The task is to find, among 11 films that contain phosphorus, a crystal whose ionisation energy is 4.526 eV within 0.080 eV. The calculations use optB88-vdW in CP2K. They are done one candidate at a time. The crystal structures were relaxed beforehand with PBEsol. Earlier calculations give the band gap of each candidate. The table lists these values.

```
candidate	crystal structure	film	band gap (eV)
BaZn2P2(101)	I4/mmm	11.4 Å	0.485
AlTlAsP(11-20)	P3m1	4.1 Å	1.787
Mg3P2(11-20)	P-3m1	12.4 Å	0.922
Ga2PN(11-20)	R3m	7.0 Å	0.977
Ga5As4P(11-20)	R3m	7.9 Å	1.018
Na4HgP2(11-20)	R-3m	12.4 Å	0.499
AlGa4As3P2(11-20)	R3m	3.9 Å	1.718
Al2GaP3(11-20)	P3m1	3.9 Å	2.187
In5SbP4(100)	I-4m2	4.3 Å	1.047
Al2InP3(100)	I-4m2	7.9 Å	1.357
Sr2ZnAsP(100)	Cmc2_1	4.2 Å	0.246
```

Earlier results on films that contain phosphorus help here. Where the band gap is larger, the ionisation energy is mostly higher. The next candidate is chosen on this basis.

We start with AlGa4As3P2(11-20). The result is 5.563 eV. Too high. The next choice is In5SbP4(100), whose band gap is smaller, at 1.047 eV. Its result is 4.808 eV. The linear estimate from the last two results is a band gap of about 0.796 eV. Among the remaining candidates, Mg3P2(11-20) is nearest, with 0.922 eV. The result is 4.573 eV. The target was 4.526 eV. This crystal meets it, so the search stops here.